**The pressure that gives Al (fcc) a chosen mean nearest-neighbour distance**

The task is to find the pressure that brings the mean nearest-neighbour distance of Al (fcc) to 2.7861 Å, within 0.0050 Å. Each run uses PBEsol in Quantum ESPRESSO. Runs are possible at 0, 2.5, 5 and 10 GPa only.

The first run, at 0 GPa, gives 2.8378 Å. The current value is too high. It is known that pressure usually brings the atoms closer together. This points the search to 2.5 GPa, and the run there gives 2.8113 Å. A straight line through the two latest results meets the target near 4.9 GPa. The closest available setting is 5 GPa, which gives 2.7877 Å. This lies within the tolerance, so the search stops here.